Aim: find among 10 crystals that contain indium one whose density is 4.705 g/cm³, within 0.100 g/cm³. Candidates are run one by one with PBEsol in VASP. Each candidate's mean atomic mass is already on hand and is given in the table below.

```
candidate	mean atomic mass (u)
MgIn2GeO6 (P-6m2)	42.3
Ba2TaInO6 (Fm-3m)	66.6
Sc2InN3 (I-4m2)	41.1
AlIn3Pt2 (Cmmm)	126.9
In8AuPd (C222)	122.2
Y3Sc4InN8 (Pmmm)	42.1
In8CdAu (C222)	122.8
GaInCu2Se4 (I-4)	78.4
Sc4GaIn2N7 (I4mm)	41.2
InB6Sb5P2 (R3m)	60.7
```

For crystals that contain indium, earlier data show a higher density mostly accompanying a higher mean atomic mass. That trend informs which candidate comes next. First up is MgIn2GeO6, which gives 5.921 g/cm³. That is too high, so a crystal with a lower mean atomic mass is next: Sc2InN3, whose mean atomic mass is 41.1 u. It gives 4.667 g/cm³. This crystal is the one sought, and the search ends.